Goal: find, among 11 crystals of two elements, a crystal whose isotopically pure lattice thermal conductivity at 300 K is 285 W/(m K) within 2 W/(m K). Calculations use PBEsol in VASP 6.6.1, one candidate at a time. Known Debye temperatures of the candidates, taken from earlier calculations:

| candidate | elastic Debye temperature (K) |
|---|---|
| GeO2 (I-42d) | 284 |
| KF (rock salt) | 332 |
| SnS2 (I-42d) | 153 |
| CrSi2 (P6_422) | 825 |
| RuSe2 (Pnnm) | 420 |
| Si9Sn (Imm2) | 518 |
| AlN (zinc blende) | 917 |
| Al2S3 (R-3c) | 564 |
| MgS (P6_3mc) | 351 |
| ZnS (P6_3mc) | 356 |
| LaCl3 (P6_3/m) | 246 |

For crystals of two elements, past results show a higher Debye temperature usually together with a higher isotopically pure lattice thermal conductivity at 300 K. Candidates are picked accordingly.

The search starts with CrSi2, whose isotopically pure lattice thermal conductivity at 300 K comes out at 26 W/(m K).

Too low. Next is AlN, which has a higher Debye temperature (917 K), giving 286 W/(m K).

That matches the target within tolerance, and the search ends with this crystal.